Target: electron affinity of SnO (Pnma) equal to 3.20 eV ± 0.02 eV, varying the number of layers. Method: optB88-vdW, run in CP2K 2026.2. Structures: relaxed with rVV10 prior to these calculations. Calculations are available only at the following settings: 1, 2, 3 and 4 layers.

The first run, at 4 layers, gives 3.26 eV.

With 3 layers, the next run gives 3.20 eV. This setting was chosen because the first run, made at the outermost available setting, gave a value above the target, which leaves settings on one side only.

The result lies within the tolerance, so the search ends here.